For HfTiMo2 (P2/m), the pressure is sought that brings the lattice parameter b to 4.3085 Å, within 0.0020 Å, using r2SCAN calculations in VASP 6.6.1. The accessible settings are limited to 0, 1.5, 3, 4.5 and 6 GPa.

The search starts at 4.5 GPa, which gives 4.3174 Å. It is known that pressure usually shortens the lattice parameters. The value so far is too high, so the search continues with 6 GPa, which yields 4.3080 Å.

That result meets the target of 4.3085 Å within the tolerance. The search stops after two runs. By interpolation, the setting for exactly 4.3085 Å is about 5.92 GPa.